In this example, the strain along [0001] under uniaxial stress is sought at which the Fermi velocity of TaVSiC (R3m) reaches 3.63 ×10⁵ m/s, within 0.01 ×10⁵ m/s. The question is answered by calculations with LDA in VASP 6.6.1. The choice of settings is limited, since a run can be set up only at -2, -1, 0, +1 and +2 %.

At 0 %, the first run gives 3.59 ×10⁵ m/s. So far the value is too low. One run is not enough to show which way to go, so the calculation is repeated at −1 %, giving 3.65 ×10⁵ m/s. Settings −1 % and 0 % are neighbours, and their results enclose the target, 3.63 ×10⁵ m/s. Neither of them is close enough, so the search ends without a match. The best result, 3.65 ×10⁵ m/s, is given by −1 %. By linear interpolation, the target would be reached at about −0.7 %.